### Finding the pressure at which Bi2O3 (P-3m1) reaches the wanted maximum zone-centre phonon frequency without LO shift

The task is to find the pressure giving Bi2O3 (P-3m1) a maximum zone-centre phonon frequency without LO shift of 422.3 cm⁻¹, to within 0.8 cm⁻¹. Runs are done with PET-OMAD-S in UPET 0.3.1. The available settings are limited to 0, 1.5, 3 and 4.5 GPa.

Run 1 at 0 GPa gives 406.1 cm⁻¹. Since the first run, at an extreme setting, came out too low, settings on only one side are left. Next: 3 GPa, giving 416.8 cm⁻¹. A straight line through the last two results meets the target at about 4.5 GPa, so we run at the nearest available setting, 4.5 GPa, and get 422.4 cm⁻¹. That lies within tolerance of the target of 422.3 cm⁻¹. The search ends after three runs.

Runs to date, in order of execution:

| pressure (GPa) | max. phonon at Γ, no LO shift (cm⁻¹) |
|---|---|
| 0 | 406.1 |
| 3 | 416.8 |
| 4.5 | 422.4 |